# Target Young's modulus: a search among crystals that contain yttrium

Which of 9 crystals that contain yttrium has a Young's modulus of 366 GPa, within 10 GPa? The Young's modulus is calculated for one candidate at a time, with LDA in SIESTA 5.4.2. The following table gives the formation energy of each candidate. All values come from earlier calculations.

```
candidate          formation energy (eV/atom)
YN (rock salt)                         -2.336
LiYTe2 (R-3m)                          -1.373
YSe (zinc blende)                      -1.402
YAlN2 (R-3m)                           -1.878
Y2GaInN4 (P2/m)                        -1.309
YSc2N3 (Immm)                          -2.443
Y3BiCl12 (Im-3m)                       -2.127
YSc2InN4 (P4/mmm)                      -1.839
YBi3Cl12 (Im-3m)                       -1.396
```

The search relies on earlier results for crystals that contain yttrium. In these, the Young's modulus is mostly lower where the formation energy is higher.

Starting candidate: Y2GaInN4, with 190 GPa. The value is too low, so the search moves to a lower formation energy. YAlN2 has -1.878 eV/atom, and its result is 273 GPa. That is too low. Next comes a crystal with a lower formation energy: Y3BiCl12, at -2.127 eV/atom. It gives 44 GPa. The rule of thumb fails for Y3BiCl12. Other factors besides the formation energy matter. The search continues. Since the value is too low, I pick YSc2N3, whose formation energy is lower at -2.443 eV/atom. Result: 369 GPa. This is the crystal that was looked for. The search ends here.